The mean nearest-neighbour distance of InN (rock salt) depends on the thickness of a film with (001) faces. Using SevenNet-l3i5 in SevenNet, we search for the setting that brings it to 2.3275 Å, within 0.0007 Å. The setup permits calculations at 7, 11.6, 16.3 and 20.9 Å, and no other values can be chosen.

At 7 Å, the calculation yields 2.3150 Å. An extreme setting was tried first. Its result falls short of the target, which leaves settings on one side only. Next: 11.6 Å, with 2.3233 Å. The direction is correct, yet the step was too small. We proceed to 20.9 Å and obtain 2.3295 Å. Since the results at 11.6 Å and 20.9 Å enclose the target, 16.3 Å is chosen next. The value there is 2.3270 Å. With this value the target of 2.3275 Å is met within the tolerance, and the search is finished.